Which of 13 crystals of space group R3 has a band gap within 0.200 eV of 5.035 eV? Candidates are calculated one by one with HSEsol in VASP. The calculations use geometries relaxed earlier with PBEsol. Known values of mean atomic mass for all candidates are listed here.

```
candidate	mean atomic mass (u)
Ni3TeO6	40.0
Li4TaNbVBiO12	37.7
Li4TaNb2BiO12	39.8
ScAlO3	24.0
GaIn2BiO6	60.4
YSc3O6	32.0
Li2TiWO6	34.2
Li2TaNbO6	38.4
ScGaIn2O6	44.0
TiCd2SnO6	48.7
NbCr2AlSe6	69.8
LuYSc2O6	45.0
NaNb2AgO6	41.3
```

The candidates are crystals of space group R3. For such crystals of space group R3, earlier results link a higher mean atomic mass with a smaller band gap in most cases. The choice relies on this link.

The first candidate is Li4TaNb2BiO12, with a band gap of 3.331 eV. Below target. Next is YSc3O6, chosen for its lower mean atomic mass (32.0 u), with the result 6.024 eV. Fitting a straight line to the last two points gives a target mean atomic mass near 34.9 u. Li2TiWO6, with 34.2 u, is the nearest candidate left and gives 4.974 eV. This is within the tolerance. The search ends after three runs with this crystal.